To find where the formation energy of Ga2TeS2 (I4_1md) comes to −0.4878 eV/atom, within 0.0060 eV/atom, we vary the share of Ga replaced by In and calculate each setting with PBEsol in the unnamed code. Each candidate setting must come from this list: 0, 25, 50, 75 and 100 %.

Starting at 0 %, we get −0.5739 eV/atom. No setting lies past the first one, and that first run gives a value that is too low. The search therefore turns to the remaining side and tries 25 %, which produces −0.5448 eV/atom. A linear estimate places the target around 74 %. We take the nearest setting, 75 %, and obtain −0.4876 eV/atom. That is within the tolerance, so the search stops here.